Among 10 crystals that contain aluminium, we look for one with a volume per atom of 19.3 Å³, to within 0.5 Å³. Each candidate is calculated in turn with r2SCAN, using VASP 6.6.1.

The mean atomic mass is already known for each candidate, as listed below.

```
candidate	structure	mean atomic mass (u)
AlGa2In3N6	P31m	50
AlSb	Pa-3	74
Mo2AlC	P6_3/mmc	58
Al2InAs2N	I-4m2	55
Sc3AlN4	C2/m	27
AlNO4	P3_121	17
AlIn3N4	C2/m	53
Al3GaSbAs3	R3m	62
Sc3Al2InN6	Amm2	32
Al2GaInP4	Cm	45
```

In earlier results for crystals that contain aluminium, the mean atomic mass and the volume per atom mostly rise together: a higher mean atomic mass tends to come with a larger volume per atom. This informs which candidate we take.

First we calculate AlGa2In3N6 and obtain 13.3 Å³. That is too low, so we turn to a crystal with a higher mean atomic mass: Al3GaSbAs3, whose mean atomic mass is 62 u. It gives 24.4 Å³. From a linear estimate based on the last two results, the target lies at a mean atomic mass of about 56 u. The nearest remaining candidate, Al2InAs2N with 55 u, gives 19.1 Å³. With this crystal the target of 19.3 Å³ is met, and the search ends after three runs.